**NiSi2 (fluorite): tuning the density of states near the Fermi level through the share of Si replaced by Bi**

We seek the share of Si replaced by Bi at which NiSi2 (fluorite) has a density of states near the Fermi level of 0.283 states/eV per atom. A deviation of 0.007 states/eV per atom is accepted. The density of states near the Fermi level is calculated with LDA, using GPAW. Only the settings 0, 6.25, 12.5 and 25 % can be computed. Values between them are not available.

We begin at 12.5 %. The result is 0.352 states/eV per atom. So far the value is too high. To learn which way to go, we calculate at 0 % as well. This gives 0.286 states/eV per atom. The target is reached at 0 %, with 0.286 states/eV per atom. In total, two runs were needed.